At what strain along [001] under uniaxial stress does the transverse strain of AlInP2 (P-4m2) reach 0.34 %, to within 0.03 %? Calculations with revPBE+D3(BJ) in Quantum ESPRESSO answer the question. Any answer has to come from a short list, since runs are available at -1, -0.5, +0.5 and +1 % and nowhere in between.

The first run, at +1 %, gives -0.35 %. Because a crystal that is stretched in one direction usually shrinks across it, a value that is too low points towards +0.5 %. Running that setting yields -0.18 %. Drawing a straight line through the two most recent results puts the target near -1.03 %. We run at -1 %, the closest setting on offer, and get 0.34 %. This falls within the tolerance of the target, and the search ends after three runs.